We calculate the longitudinal speed of sound of 11 crystals of four elements one by one with PBE in SIESTA 5.4.2 until one reaches 5.9 km/s within 0.2 km/s. For each candidate, the volume per atom is already known from earlier calculations:

```
candidate	structure	volume per atom (Å³)
Zn4TeSeS2	P3m1	23.14
ZnCdW2O8	P2	12.34
AlGa2SbP2	P3m1	24.02
MgZnNF	P3m1	14.32
Cs2InSbBr6	Fm-3m	40.06
MgHgNF	P3m1	16.66
LaZnPO	P4/nmm	18.38
MgCdNF	P3m1	16.20
NaLiNb2O4	P-3m1	10.52
TiNbW2O8	Pmmm	11.39
Li2AsPSe4	P1	22.57
```

Earlier results for crystals of four elements show that those with a larger volume per atom mostly have a lower longitudinal speed of sound. This guides the choice of candidates. The first candidate is AlGa2SbP2, and its longitudinal speed of sound comes out as 5.3 km/s. The value falls short of the target, so we move to LaZnPO, whose volume per atom of 18.38 Å³ is smaller. It gives 4.6 km/s. The result for LaZnPO moves away from the target, against the rule of thumb, so the volume per atom does not decide the matter on its own. Since the result is too low, the next candidate has a smaller volume per atom. We choose NaLiNb2O4 (10.52 Å³) and obtain 7.0 km/s. A straight line through the last two results puts the target at a volume per atom of about 14.12 Å³. Of the remaining candidates, MgZnNF comes closest, with 14.32 Å³, and gives 5.8 km/s. With this value within the tolerance, the search has found its crystal after four runs.